Search among 10 films that contain niobium for one with a work function of 3.21 eV, with a tolerance of 0.05 eV. The work function of each candidate is calculated in turn, with PBEsol in the unnamed code.

From earlier runs, the mean nearest-neighbour distance of each candidate is as follows.

| candidate | crystal structure | film | mean nearest-neighbour distance (Å) |
|---|---|---|---|
| TiNbC(11-20) | P3m1 | 4.6 Å | 2.036 |
| ZrTi2NbN4(11-20) | R3m | 6.1 Å | 2.028 |
| NbWMo(001) | – | 10 Å, Mo at the surface | 2.697 |
| Ta6Nb4C5(11-20) | – | 8 Å, Nb at the surface | 2.101 |
| Nb4CN(010) | P2_1/m | 6.2 Å | 2.082 |
| Nb2W(001) | I4/mmm | 9.7 Å | 2.731 |
| NbTe2(010) | C2/m | 3.6 Å | 2.671 |
| TiNbCN(11-20) | R3m | 4.6 Å | 2.077 |
| Ta2Nb3VC3(11-20) | – | 9 Å, V at the surface | 2.090 |
| NbP(110) | I4_1md | 4.7 Å | 2.484 |

Within films that contain niobium, earlier results mostly pair a larger mean nearest-neighbour distance with a larger work function. The selection follows this.

1. A first calculation on NbTe2(010) returns 4.96 eV.
2. With the value too high, TiNbC(11-20) comes next for its smaller mean nearest-neighbour distance of 2.036 Å, and it gives 3.52 eV.
3. Above target, so the next pick is ZrTi2NbN4(11-20), whose mean nearest-neighbour distance, 2.028 Å, is smaller. Result: 3.21 eV.

Found it. This crystal meets the tolerance after three runs.